The search covers 13 crystals that contain copper. Sought: a volume per atom of 20.0 Å³ within 0.4 Å³, calculated with PBE+U in VASP, one candidate per run.

The mean atomic mass is already known for each candidate:

| candidate | structure | mean atomic mass (u) |
|---|---|---|
| Cs4MnCu3F12 | Im-3m | 50.3 |
| CuI | zinc blende | 95.2 |
| CsHfCuN2 | P-4m2 | 80.6 |
| Rb2NiCuF6 | Fm-3m | 40.7 |
| Ba2MnCuF9 | P2_1 | 43.4 |
| TaCrCuO4 | P4_122 | 51.5 |
| CrCuF5 | Pnma | 30.1 |
| BaEu2Cu4Si16 | I4/mmm | 49.8 |
| NiCu2O2F | P-3m1 | 39.5 |
| CdNiCuF6 | P-31c | 38.7 |
| Gd2Zn2Cu5 | R-3m | 84.8 |
| KV4Cu3O12 | R-3 | 31.3 |
| BaVCuF7 | C2 | 38.5 |

For crystals that contain copper, mean atomic mass and volume per atom have mostly risen together in earlier results: a higher mean atomic mass, a larger volume per atom. Candidates are picked accordingly.

1. First run on Rb2NiCuF6: 14.2 Å³.
2. Since the value is below the target, CsHfCuN2 follows, with its higher mean atomic mass of 80.6 u. It gives 19.9 Å³.

That matches the target within tolerance. The search ends with this crystal.